Tuning the volume per atom of Si (diamond) by biaxial strain in the (001) plane

The aim is to find the biaxial strain in the (001) plane at which Si (diamond) has a volume per atom of 21.130 Å³, to within 0.050 Å³. Calculations were carried out with PBE in SIESTA 5.4.2. The setting may take the values -1.2, 0, +1.2 and +2.4 % and no others.

At 0 %, the initial calculation yields 20.792 Å³. So far the value is too low. It is known that stretching a crystal usually gives it more volume. The search therefore continues with +2.4 %, and the result is 21.405 Å³.

A linear estimate from the last two results places the target near +1.3 %, so the next run is made at +1.2 %, yielding 21.099 Å³. This meets the target: at +1.2 % the value is 21.099 Å³.